Here the biaxial strain in the (0001) plane is varied until the calculated density of ZnS (R3m) lies within 0.004 g/cm³ of 4.068 g/cm³. All runs use Stillinger-Weber in LAMMPS. Runs are possible only at the following settings: -0.8, 0, +0.8 and +1.6 %.

At 0 %, the starting point, the result is 4.096 g/cm³. It is known that stretching a crystal usually lowers its density. With the value so far too high, the workflow continues on the side this indicates and calculates +1.6 %, which yields 4.040 g/cm³. A straight line through the last two runs reaches the target at about +0.80 %. The nearest available setting is +0.8 %, which gives 4.069 g/cm³. At +0.8 %, the value of 4.069 g/cm³ satisfies the target, so the search stops here after three runs.